### HgSe (zinc blende): setting electron affinity by thickness of a film with (110) faces

HgSe (zinc blende): the thickness of a film with (110) faces that gives an electron affinity of 4.86 eV within 0.04 eV is sought. Each run uses HSE06+D3(BJ) in VASP. Geometry came from a prior PBE relaxation. The grid of settings is fixed at 6.6, 11.1, 15.5 and 19.9 Å, so every run has to use one of these.

First run at 6.6 Å gives 4.48 eV. Run one sat at the edge of the available settings and came out too low. With one side left to search, 15.5 Å is next. Result: 5.10 eV. Next setting 11.1 Å, between 6.6 Å and 15.5 Å. Result: 4.87 eV. This result is close enough to 4.86 eV, and the search ends.

Below is each run from this entry, listed in the order it was made.

| thickness (Å) | electron affinity (eV) |
|---|---|
| 6.6 | 4.48 |
| 15.5 | 5.10 |
| 11.1 | 4.87 |